Selecting among crystals of space group Pmn2_1 by minimum optical phonon frequency

The runs below search 13 crystals of space group Pmn2_1 for one with a minimum optical phonon frequency of 30.46 cm⁻¹, within 3.00 cm⁻¹. Candidates are taken in turn, and each is calculated with PBE in VASP.

For each candidate, the volume per atom is already available from earlier calculations and is collected in the table that follows.

```
candidate  volume per atom (Å³)
Si2Ge3Sn                  24.38
PdPtSi2                   15.21
Si3Sn                     23.82
ZnCdTe2                   32.81
ZrGeO4                    11.42
Zn2SeS                    21.83
NiPdSi2                   13.71
NiRuSi2                   13.00
TaVO5                     13.33
MnCdTe2                   34.09
Mg2SeS                    24.89
GeSnO4                    11.15
YHO2                      11.74
```

For crystals of space group Pmn2_1, earlier results show that the volume per atom and the minimum optical phonon frequency mostly move in opposite directions, with a larger volume per atom usually meaning a lower minimum optical phonon frequency. This pattern guided which candidates were tried.

The search begins with Si3Sn, and the calculation gives 52.48 cm⁻¹.

Since the value lies above the target, the search moves to a larger volume per atom and takes ZnCdTe2 (32.81 Å³), which yields 30.36 cm⁻¹.

That result matches the target of 30.46 cm⁻¹, so this crystal is the one that was sought.